Target: a volume per atom of 9.156 Å³ for B2PN (P3m1), with a tolerance of 0.010 Å³. We vary the strain along [0001] under uniaxial stress and calculate each case with GFN1-xTB in tblite 0.8.0. Any run has to use one of 0, +1, +2 and +3 %. Settings in between are not available.

At +1 % the result is 9.031 Å³. The current value is too low, and stretching a crystal usually gives it more volume. So the next run uses +2 %. The result is 9.096 Å³. A linear estimate through the last two runs points to about +2.9 %. We run the nearest setting, +3 %, and obtain 9.162 Å³. That is inside the tolerance. No further runs are needed.